Screening crystals that contain hafnium by formation energy

In this exercise, the formation energy of 12 crystals that contain hafnium is calculated one at a time with PBEsol in VASP until one comes within 0.09 eV/atom of -0.75 eV/atom. For each candidate, the mean nearest-neighbour distance was obtained in earlier calculations. The values are collected here.

```
candidate            mean nearest-neighbour distance (Å)
Hf2SiN4 (I-42d)                                     1.84
Sr2ZrHfO6 (Pmma)                                    2.16
Zr4HfSe10 (I4/m)                                    2.76
ZrHfSi4 (P2/c)                                      2.63
HfSnSe4 (Pc)                                        2.67
HfTiSi2 (P2_1/m)                                    2.52
HfSi2GeO8 (I-4)                                     1.72
BaHfCl2O2 (P4mm)                                    2.48
HfSn2Pb3O9 (P4/mmm)                                 2.21
HfNbGe2 (P4/mmm)                                    2.64
HfNbV2O8 (Pmmm)                                     1.96
HfTi3V2N6 (Pmm2)                                    2.08
```

Among crystals that contain hafnium, earlier results show that a larger mean nearest-neighbour distance mostly goes with a higher formation energy. We use this to choose the next candidate.

Starting with HfTi3V2N6, the result is -1.68 eV/atom.

That is too low, so the next candidate should have a larger mean nearest-neighbour distance: BaHfCl2O2, with 2.48 Å. It gives -2.70 eV/atom.

The result for BaHfCl2O2 moved away from the target, against the rule of thumb, so mean nearest-neighbour distance is not all that counts. The search goes on. With the value below the target, HfSnSe4 is chosen for its larger mean nearest-neighbour distance of 2.67 Å. It yields -0.72 eV/atom.

Since the result lies within the tolerance, the search is over and this crystal is the one sought.